Using the unnamed code at the PBE level, we search for the strain along [100] under uniaxial stress at which the mean nearest-neighbour distance of NbWO4 (Cmmm) equals 1.994 Å within 0.001 Å. The set of settings at which runs were possible comprises -2.4, -1.6, -0.8 and 0 % and no others.

At 0 %, the first result is 2.007 Å. The current value is too high. As stretching a crystal usually moves its atoms apart, the appropriate next setting is -1.6 %, for which the calculation returned 1.998 Å. A linear estimate based on the last two runs places the target near -2.31 %. The closest available setting is -2.4 %, which yields 1.994 Å. The value thus meets the target of 1.994 Å within the stated tolerance, and the search ends here after three runs.

All runs described above are collected in the table below, in chronological order.

| strain (%) | mean nearest-neighbour distance (Å) |
|---|---|
| 0 | 2.007 |
| -1.6 | 1.998 |
| -2.4 | 1.994 |